To find the pressure for which the lattice parameter c of Th5Sb3 (P6_3/mcm) is 6.387 Å (within 0.010 Å), I ran a series of r2SCAN calculations in VASP 6.6.1. Only 0, 2, 4 and 8 GPa can be used as settings.

At 0 GPa, the first calculation yields 6.435 Å. At this point the result was too high. It is known that pressure usually shortens the lattice parameters, so the next run used 4 GPa and gave 6.330 Å. Drawing a straight line through the two most recent results puts the target at roughly 1.8 GPa. The nearest setting I can use is 2 GPa. It gives 6.380 Å. That is close enough to the target of 6.387 Å, and no further runs were needed.

I summarize every run from this section in the following table, in the order in which it was made.

| pressure (GPa) | c (Å) |
|---|---|
| 0 | 6.435 |
| 4 | 6.330 |
| 2 | 6.380 |